At which pressure does the volume per atom of ZnPb2TeS2 (I4mm) come to 27.1 Å³, within 0.2 Å³? We answer this with calculations using PBE in VASP 6.6.1. Calculations were possible only at 0, 1.5, 3, 4.5 and 6 GPa.

Our first run is at 0 GPa, and it comes out at 29.1 Å³.
The value so far is too high. Since pressure lowers the volume per atom, the next setting should lie on the side that corrects this, so we try 3 GPa, which gives 27.2 Å³.
Since the result now agrees with the target within the tolerance, no further runs are needed.